Calculations with TPSS, run in VASP, can tell us at which biaxial strain in the (001) plane the minimum direct gap of NbSbO5 (Cc) comes to 2.36 eV, within a tolerance of 0.01 eV. These calculations start from structures that had already been relaxed, using PBE rather than the method applied here. It helps to keep in mind that the calculations cover just -2.4, -1.6, -0.8 and 0 %, and nothing beyond these settings.

The first run, at 0 %, gives 2.25 eV. The first run already used a setting at one end of the available range, and its result came out too low. That leaves only settings on one side to try, so the next run uses −0.8 %. It gives 2.30 eV.

Drawing a straight line through the two most recent results points to about −1.76 %. We take the closest setting, −1.6 %, and get 2.35 eV. The value now falls within the accepted range around the target, so the search is complete after three runs.